The biaxial strain in the (0001) plane needed for a chosen minimum direct gap in ZnSnO3 (R-3)

Target: a minimum direct gap of 1.39 eV for ZnSnO3 (R-3), with a tolerance of 0.01 eV. We vary the biaxial strain in the (0001) plane and calculate each case with PBEsol in VASP. The available runs are at 0, +0.5, +1 and +1.5 % only.

The first calculation is at 0 %, and it gives 1.46 eV. The first run used an end of the available range and gave a value above the target. Only settings on one side remain, so +1 % is run next. It gives 1.39 eV. The result matches 1.39 eV within the tolerance, which ends the search after two runs.